## Matching a target volume per atom within a set of crystals that contain antimony

The question here is which of 12 crystals that contain antimony has a volume per atom of 16.4 Å³, within 0.8 Å³, where the volume per atom is calculated with PBE+D3(BJ) in Quantum ESPRESSO 7.5 one candidate at a time. The following table lists the mean atomic mass of all candidates, which is already available.

| candidate | structure | mean atomic mass (u) |
|---|---|---|
| Zn2SbBr | R3m | 83 |
| BiSb3Br4O4 | I4mm | 80 |
| BiSb | wurtzite | 165 |
| BiSb3Te6 | R3m | 134 |
| Sb2O3 | Pccn | 58 |
| CuSbTe2 | Pnma | 110 |
| AlB7Sb8 | P-6m2 | 67 |
| BiSbI6 | P312 | 137 |
| BiSb3Te2Se4 | Pm | 115 |
| CuSbS2 | Pnma | 62 |
| CuSbSe2 | P2_1/m | 86 |
| SbAsI6 | R3 | 120 |

To pick candidates, we rely on what earlier results for crystals that contain antimony show: those with a higher mean atomic mass mostly also have a larger volume per atom.

A first calculation for BiSb gives a volume per atom of 40.4 Å³. The target lies below this value. The next crystal should have a lower mean atomic mass, and AlB7Sb8, at 67 u, is chosen. Its result is 22.7 Å³. That is too high, so a crystal with a lower mean atomic mass is next: Sb2O3, whose mean atomic mass is 58 u. It gives 16.5 Å³. That matches the target of 16.4 Å³ closely enough, and this crystal is the one the search was after.